The task: among 10 crystals of three elements, find one with a mean nearest-neighbour distance of 2.4275 Å, within 0.0200 Å. Each candidate is calculated in turn with PBE+D3(BJ) in VASP.

We already have the mean atomic mass for all candidates:

```
candidate  structure  mean atomic mass (u)
InBiSe          P3m1                134.26
ZrVS4           P2/m                 45.07
AgAsBr4         R-3m                 83.73
AlInAs2          R3m                 72.91
Mo2SeS3         P2/m                 61.18
V2TeS3          P3m1                 54.28
AlPTe4          I222                 94.73
Ga2PN           Amm2                 46.11
Sb8Te5S7          Pm                 91.83
TaAsCl        P6_3mc                 97.11
```

For crystals of three elements, earlier results help. When the mean atomic mass is higher, the mean nearest-neighbour distance is mostly larger as well. The choice follows this trend.

For AlPTe4, the first candidate, the calculation gives 2.5387 Å. The value is above the target. Next is AgAsBr4, with a lower mean atomic mass of 83.73 u. It gives 2.7778 Å. This goes against the rule of thumb. AgAsBr4 moved the result away from the target. Other factors matter besides mean atomic mass. The search continues. To bring the value down, we go to a lower mean atomic mass. The candidate Ga2PN, at 46.11 u, gives 1.9646 Å. A straight line through the last two results puts the target at a mean atomic mass of about 67.52 u. Of those left, AlInAs2 comes nearest, at 72.91 u. It gives 2.4990 Å. Next comes a linear estimate: a mean atomic mass of about 69.32 u. That points to Mo2SeS3, whose mean atomic mass is 61.18 u. It gives 2.4176 Å. The result matches 2.4275 Å within the tolerance. The search among the crystals stops here.